We want to find, among 13 crystals of two elements, one whose band gap is 1.2 eV to within 0.2 eV. Each candidate is calculated in turn with HSE03 in VASP. Structure relaxation was done separately with PBEsol before the calculations shown here. Below, each candidate is shown with its mean atomic mass, known beforehand.

| candidate | mean atomic mass (u) |
|---|---|
| ZrO2 (P4_2/nmc) | 41 |
| CdP2 (I4_122) | 58 |
| ZnS (wurtzite) | 49 |
| Sb2Se5 (Fdd2) | 91 |
| MgSe (rock salt) | 52 |
| BaS (NiAs type) | 85 |
| HfN (rock salt) | 96 |
| CoF2 (rutile) | 32 |
| SiGe (Imm2) | 50 |
| Al2Se3 (R3) | 58 |
| InN (wurtzite) | 64 |
| Sn3N4 (P6_3/m) | 59 |
| CdS (zinc blende) | 72 |

To pick candidates, we rely on what earlier results for crystals of two elements show: those with a higher mean atomic mass mostly have a smaller band gap. For MgSe, the first candidate, the calculation yields 2.5 eV. The target lies below this value. The next crystal should have a higher mean atomic mass, and InN, at 64 u, is chosen. Its result is 0.5 eV. A linear estimate based on the last two results points to a mean atomic mass of about 60 u. Among the candidates still open, Sn3N4 (59 u) is nearest, giving 1.2 eV. That matches the target of 1.2 eV closely enough, and this crystal is the one the search was after.